Using PBEsol in VASP, I searched for the share of Zr replaced by Ta at which ZrC (rock salt) has a bulk modulus of 235.96 GPa, to within 5.00 GPa. The available runs cover 0, 25, 50, 75 and 100 % and nothing in between.

My first calculation is at 50 %. It gives 288.66 GPa.
That is too high, and one run does not tell me which way to go, so I try 75 % next. It gives 317.47 GPa.
The linear estimate from the last two points is 4 %. I take 0 % as the nearest available setting. It gives 236.97 GPa.
That is within the tolerance, so I ended the search here after three runs.